## Screening point defects in crystals that contain gallium for change in volume per atom

Among 10 point defects in crystals that contain gallium, which has a change in volume per atom of 0.84 %, within 0.10 %? We calculate the change in volume per atom for one candidate after another with GFN1-xTB in tblite 0.8.0.

The table lists the distance to the site's neighbours of every candidate, taken from earlier calculations.

```
candidate,crystal structure,defect,mean distance to neighbours (Å)
GaInP2,Pmn2_1,"Hg-doped, cell of 32 atoms",2.588
Al2Ga6As7P,P3m1,"Zn-doped, cell of 48 atoms",2.548
Ga2In2AsP3,R3m,16.7% Ge,2.532
AlGa4As5,I-4,"Sn-doped, cell of 40 atoms",2.695
AlGa3AsP3,Amm2,"Pb-doped, cell of 32 atoms",2.765
Ga4SbAsP2,P3m1,"Se-doped, cell of 32 atoms",2.587
AlGa2As3,Imm2,"In-doped, cell of 30 atoms",2.668
AlGa2In3P6,P31m,"Si-doped, cell of 36 atoms",2.272
AlGaIn2As4,R3m,"Hg-doped, cell of 32 atoms",2.634
Al2GaBAs4,Pm,"Ge-doped, cell of 32 atoms",2.608
```

The choice is guided by a trend seen in earlier results for point defects in crystals that contain gallium: a larger distance to the site's neighbours mostly comes with a larger change in volume per atom.

The first candidate is Se-doped Ga4SbAsP2. Its change in volume per atom comes out as 0.24 %.

The result is below target, so a larger distance to the site's neighbours is called for. Hg-doped AlGaIn2As4 has 2.634 Å and comes out at 0.92 %.

The condition is satisfied, and the search is complete after two runs.